The transverse strain of LaLuAl2O6 (I-42m) should reach 0.245 % within 0.050 %. The strain along [110] under uniaxial stress is varied to find the point. Method: PBE, program: VASP. Calculations can be done for -2, -1, +1 and +2 % and for no other settings.

The search starts at +2 %, which gives -0.500 %. A crystal that is stretched in one direction usually shrinks across it. The value so far is too low. So +1 % is tried next. It gives -0.254 %. By a straight line through the last two results, the target lies near -1.0 %. -1 % is the closest setting available. It yields 0.262 %. This is close enough. The search is complete after three runs.

Below is the full list of runs, kept in the order they were made.

```
strain (%)  transverse strain (%)
2                          -0.500
1                          -0.254
-1                          0.262
```